In this example we had 9 crystals with the cubic perovskite structure and wanted to find one with a transverse speed of sound of 1.58 km/s, within 0.05 km/s. We calculated the transverse speed of sound with r2SCAN in VASP 6.6.1, one candidate at a time. We already had the mean atomic mass of all candidates, as shown in the table below.

| candidate | mean atomic mass (u) |
|---|---|
| RbMgF3 | 33.4 |
| AlGaO3 | 28.9 |
| SrMoO3 | 46.3 |
| SnSiO3 | 39.0 |
| BaCrO3 | 47.5 |
| BaWO3 | 73.8 |
| HfPbO3 | 86.7 |
| CsSnBr3 | 98.3 |
| CsNbO3 | 54.8 |

We used a trend seen in earlier results for crystals with the cubic perovskite structure: those with a higher mean atomic mass mostly had a lower transverse speed of sound. This guided which candidate we picked.

As the first candidate we took HfPbO3. The result was 3.06 km/s.

Since the value was too high, the next candidate needed a higher mean atomic mass. We took CsSnBr3 (98.3 u), which gave 1.55 km/s.

Since this matched the target of 1.58 km/s closely enough, we had found the crystal we wanted.